The search covers 8 crystals of space group Cm and seeks an effective electron mass of 0.483 mₑ, within 0.020 mₑ, using WC in SIESTA for one candidate after another.

Each candidate already has a calculated minimum direct gap from earlier work, listed here:

```
candidate    minimum direct gap (eV)
Mg3Zn3Cd2O8                    0.625
Al2Ga3Sb3P2                    0.398
ScAlIn2N4                      1.454
Sc2SiGeO7                      4.630
Y2SiGeO7                       4.341
Cd7Te5SeS                      0.525
La2SiGeO7                      4.249
In2SiGeO7                      2.413
```

Among crystals of space group Cm, a larger minimum direct gap mostly goes with a larger effective electron mass, according to earlier results. The search uses this to choose candidates.

Sc2SiGeO7 comes first and gives 2.362 mₑ. The value is too high, so Al2Ga3Sb3P2, with a smaller minimum direct gap of 0.398 eV, comes next and gives 0.085 mₑ. A linear estimate from the last two results places the target near a minimum direct gap of 1.138 eV. The closest candidate left is ScAlIn2N4, at 1.454 eV, which yields 0.187 mₑ. A straight line through the last two results puts the target at a minimum direct gap of about 4.518 eV. Among the remaining candidates, Y2SiGeO7 comes nearest (4.341 eV) and gives 0.483 mₑ. This matches the target of 0.483 mₑ, and the search ends after four runs.